**Finding the number of layers that gives MoS2 (P6_3/mmc) a set band gap**

The question is which number of layers brings the band gap of MoS2 (P6_3/mmc) to 1.04 eV, within 0.02 eV. Each run uses rev-vdW-DF2 in CP2K 2026.2. Only the settings 1, 2, 3 and 4 layers are available for runs.

The search starts at 1 layer and gets 1.72 eV.

The first run used the extreme setting and gave a value that is too high, so only settings on one side remain. The next is 3 layers, which gives 1.03 eV.

This is within tolerance of the target, 1.04 eV, and the search ends after two runs.